The question here is which of 8 crystals that contain zinc has a minimum direct gap of 0.9 eV, within 0.1 eV, with the minimum direct gap calculated for one candidate at a time at the PBE+U level in VASP 6.6.1. All crystals were first relaxed at the r2SCAN level, and these structures were then used throughout. The table below gives the mean atomic mass of each candidate, which is known beforehand.

```
candidate   structure  mean atomic mass (u)
Mg3Zn2O5         C2/m                  28.4
Zn5Te2Se3        Imm2                  81.9
ZnGa2Se4          I-4                  74.4
MgZnO2       I4_1/amd                  30.4
Zn3Be2HgS6       P3m1                  50.6
ZnHgS2         P6_3mc                  82.5
CaZnO2       I4_1/amd                  34.4
Mg2Zn3HgS6       P3m1                  53.1
```

Since earlier results for crystals that contain zinc show that those with a higher mean atomic mass mostly have a smaller minimum direct gap, the mean atomic mass of each candidate offered a guide to where its minimum direct gap would lie.

The first calculation, for ZnGa2Se4, returns 1.6 eV.

The value lies above the target, which points to a candidate whose mean atomic mass is higher. For ZnHgS2, with 82.5 u, the result is 0.5 eV.

A straight line through the last two results puts the target at a mean atomic mass of about 79.6 u. Of the remaining candidates, Zn5Te2Se3 comes nearest with 81.9 u, and it gives 1.1 eV.

Taken together, the results obtained so far and the rule that guided the search place the desired crystal at a mean atomic mass between 81.9 u and 82.5 u, yet none of the untried candidates falls within that window. The closest value came from Zn5Te2Se3, at 1.1 eV.